The thickness of a film with (100) faces that brings TiSiO4 (Cmmm) to the wanted mean nearest-neighbour distance

The question is at which thickness of a film with (100) faces the mean nearest-neighbour distance of TiSiO4 (Cmmm) reaches 1.741 Å, within 0.002 Å. I answer it with LDA calculations in CP2K. Keep in mind that the setup allows 6.3, 9.4, 12.6 and 15.7 Å and nothing else.

The first result, at 12.6 Å, is 1.768 Å. Too high so far, and one point does not show which way to move. A second run at 9.4 Å gives 1.766 Å. The step helps but falls short, so 6.3 Å is next. It gives 1.740 Å. This meets the target 1.741 Å within the tolerance, so no further runs are needed.